At which biaxial strain in the (001) plane does the mean nearest-neighbour distance of NiCu2Ag3Sn2 (Pm) reach 2.6935 Å, within 0.0010 Å? Calculations with PET-OMat-S in UPET answer this. Only the settings 0, +1.5, +3 and +4.5 % are available for a run, and the search stays within them.

A first run at +4.5 % returns 2.6909 Å. The search starts at the end of the available range, but the value there is too low. As a result, every remaining candidate lies on one side, and +1.5 % comes next. It yields 2.7049 Å. The target falls between the values at +1.5 % and +4.5 %. We therefore choose +3 %, between the two, and get 2.6976 Å. The target of 2.6935 Å lies between the results for +3 % and +4.5 %, two neighbouring settings, but neither result falls within the tolerance. The closest is +4.5 %, with 2.6909 Å. A straight line between the two results reaches the target at about +3.9 %.